Among 16 films that contain copper, we search for one with a surface energy of 1.396 J/m² within 0.040 J/m², calculating each candidate separately with MACE-MPA-0+D3(BJ) in MACE 0.3.16. Earlier calculations give the following values of mean nearest-neighbour distance for the candidates.

| candidate | crystal structure | film | mean nearest-neighbour distance (Å) |
|---|---|---|---|
| InCuO2(11-20) | P6_3/mmc | 8.3 Å | 1.92 |
| Cu2O(111) | Pn-3m | 4.9 Å | 1.85 |
| LaCuO2(10-10) | R-3m | 6.7 Å | 1.90 |
| InCu3O2(100) | P2 | 13.6 Å | 1.91 |
| LaCuSO(100) | P4/nmm | 8.0 Å | 2.27 |
| Cu2GeS3(010) | Cc | 17.0 Å | 2.23 |
| AlInCu2O4(10-10) | P-3m1 | 5.3 Å | 1.88 |
| AlIn2Cu3O6(100) | C2/m | 14.3 Å | 1.89 |
| InCuSeS(010) | Cc | 8.1 Å | 2.35 |
| CuBiSeO(100) | P4/nmm | 4.0 Å | 2.26 |
| CuInS2(110) | I-42d | 5.8 Å | 2.30 |
| Cu2GeSe3(010) | Cc | 11.9 Å | 2.37 |
| CuRhO2(10-10) | R-3m | 4.5 Å | 1.84 |
| ScAlCu2O4(010) | C2/m | 4.5 Å | 1.85 |
| RbKCu2O4(010) | Amm2 | 7.0 Å | 2.05 |
| CsCuO(100) | Cmcm | 11.8 Å | 2.20 |

To guide the choice, we use a trend from earlier results for films that contain copper: those with a larger mean nearest-neighbour distance mostly have a lower surface energy.

The first candidate is CuBiSeO(100), whose surface energy comes out as 0.663 J/m². To bring the value up, the next candidate has a smaller mean nearest-neighbour distance: LaCuO2(10-10) (1.90 Å). It returns 1.369 J/m². This is the crystal we were looking for, so the search ends.